This section shows how the biaxial strain in the (001) plane needed for a density of 4.42 g/cm³ in BaSr3Si4N8 (Cm) can be found by calculation. We accept a deviation of 0.01 g/cm³ and use PBEsol in VASP 6.6.1. The calculations can be carried out only at the following settings: -1.5, 0, +1.5 and +3 %.

To begin with, we try 0 %, and the result is 4.62 g/cm³. Our result is too high, and we use what is known to decide the next step. As stretching a crystal usually lowers its density, the appropriate setting is +1.5 %. With it we obtain 4.52 g/cm³. A straight line through the last two results reaches the target at about +3.0 %. The nearest available setting is +3 %, which gives 4.42 g/cm³. The result meets the target of 4.42 g/cm³ within the tolerance, and no further runs are needed.